# Working out the pressure needed for a given minimum direct gap in KLiTe (P4/nmm)

We wanted to find the pressure at which KLiTe (P4/nmm) had a minimum direct gap of 3.19 eV, give or take 0.03 eV. For that we ran vdW-DF-C09 in SIESTA 5.4.2. Only the settings 0, 1, 2 and 4 GPa are admissible for the calculations.

Our first try was at 0 GPa, which came out at 2.59 eV.

That first run, at the outermost setting, gave a value that was too low. Nothing lay past it, so we went the other way to 2 GPa, and the result was 2.92 eV.

A straight line through the last two runs reached the target at about 3.6 GPa. The nearest setting available was 4 GPa, and it gave 3.18 eV.

This was close enough to 3.19 eV, so no further runs were needed.